Among 15 sulfur-doped crystals, one is to be found whose change in volume per atom equals 2.3 % within a tolerance of 0.2 %. The candidates are calculated one after another, with MACE-MPA-0+D3(BJ) in MACE.

For each candidate, the distance to the site's neighbours has been calculated previously. These values are collected in the table.

```
candidate   crystal structure                                                              defect  mean distance to neighbours (Å)
CdHgI2Br2               P-4m2                                           S-doped, cell of 24 atoms                             2.44
Al2Se2BrCl               Pmm2  S-doped, −1.2% biaxial strain in the (001) plane, cell of 24 atoms                             2.24
Si5GeN8                    Pm                                           S-doped, cell of 42 atoms                             2.10
Cd8Te3Se5                  Cm                                           S-doped, cell of 32 atoms                             2.60
Zn3Cd2O5                   Cm                                           S-doped, cell of 30 atoms                             2.40
SnSe2               CdI2 type                                           S-doped, cell of 27 atoms                             2.60
YScAlN3                  P3m1                                           S-doped, cell of 24 atoms                             2.46
Sc3AlN4                I4/mmm                                           S-doped, cell of 32 atoms                             2.37
Te6Br2O11                Cmcm                                           S-doped, cell of 38 atoms                             3.50
KBr                      R-3m  S-doped, −2.4% biaxial strain in the (111) plane, cell of 32 atoms                             3.08
SrCl2                fluorite                                           S-doped, cell of 24 atoms                             2.91
HfTi3O8                  C222                                           S-doped, cell of 36 atoms                             2.34
Cs3RbI2Br2               R-3m                                           S-doped, cell of 32 atoms                             3.45
Mg2VO3                   Immm                                           S-doped, cell of 36 atoms                             2.35
YSc2N3                   P2/m                                           S-doped, cell of 24 atoms                             2.47
```

The selection is guided by earlier results for sulfur-doped crystals, in which a larger distance to the site's neighbours mostly accompanies a smaller change in volume per atom. The first candidate is S-doped Cs3RbI2Br2, and its change in volume per atom is found to be -0.1 %. The value lies below the target. A candidate with a smaller distance to the site's neighbours is therefore needed, and S-doped SrCl2, with 2.91 Å, is calculated, giving -0.9 %. For S-doped SrCl2, the value departs from the target instead of approaching it, which shows that the distance to the site's neighbours is not the only factor. The search goes on. Since the result falls short of the target, the next candidate should have a smaller distance to the site's neighbours. S-doped Al2Se2BrCl is chosen (2.24 Å), and 0.2 % is obtained. A value below the target calls for a crystal with a smaller distance to the site's neighbours. The choice falls on S-doped Si5GeN8 (2.10 Å), which yields 2.3 %. The search is concluded here, as this crystal gives the required value.